The goal is a density of 5.436 g/cm³, within 0.200 g/cm³. We test 8 crystals that contain magnesium one by one, using PET-OMat-S in UPET 0.3.1.

The mean atomic mass is known for every candidate. It is listed below.

| candidate | structure | mean atomic mass (u) |
|---|---|---|
| Mg2PtSn | P6_3/mmc | 91 |
| MgGeSb2 | R-3m | 85 |
| MgPb3Te2Se2 | P3m1 | 132 |
| MgAl2AgAu2 | P-3m1 | 97 |
| MgHgS2 | I-42d | 72 |
| BaMg4 | I4/mmm | 47 |
| Mg2Cd2Te3Se | Pmm2 | 92 |
| MgZrIr6Si4 | P6/mmm | 115 |

Among crystals that contain magnesium, those with a higher mean atomic mass mostly have a higher density, according to earlier results. The search uses this trend.

1. For MgZrIr6Si4, the first candidate, the density is 11.976 g/cm³.
2. Too high, so a crystal with a lower mean atomic mass is tried: MgHgS2, at 72 u, which gives 4.818 g/cm³.
3. Linear estimate: a mean atomic mass of about 76 u. Nearest remaining candidate: MgGeSb2, at 85 u. Result: 5.549 g/cm³.

This is the crystal sought. In total, three runs were made.